# Which of the crystals of space group C2/m has the maximum zone-centre phonon frequency without LO shift we need

The question was which of these 15 crystals of space group C2/m reaches a maximum zone-centre phonon frequency without LO shift of 595 cm⁻¹, give or take 20 cm⁻¹. I worked through them one by one with MACE-MPA-0+D3(BJ) in MACE 0.3.16. The table below lists the bulk modulus of each candidate, which I took from earlier calculations.

| candidate | bulk modulus (GPa) |
|---|---|
| WMoTeSe3 | 63 |
| Sc4AlInN6 | 219 |
| Ce3TiO8 | 204 |
| CdCu2SnO4 | 100 |
| Ce3ZrO8 | 196 |
| ScAlCu2O4 | 155 |
| La2LuAlO6 | 174 |
| ZrHf4Se10 | 31 |
| Zn2GePb2O8 | 64 |
| ScInCu2O4 | 130 |
| Ce3HfO8 | 197 |
| GeSnSe4 | 29 |
| ZrHf4S10 | 46 |
| MgTiO3 | 157 |
| Na5Br2Cl3 | 23 |

Earlier results for crystals of space group C2/m show that those with a higher bulk modulus mostly have a higher maximum zone-centre phonon frequency without LO shift, so I used that to guide my choice.

For GeSnSe4, my first calculation, I got 216 cm⁻¹. Too low. Next I took MgTiO3, whose bulk modulus is higher (157 GPa), and got 847 cm⁻¹. The last two points, on a straight line, suggest a bulk modulus of about 106 GPa. Among those left, CdCu2SnO4 is nearest with 100 GPa. It came out at 603 cm⁻¹. So this one fits, and I did not need to look further.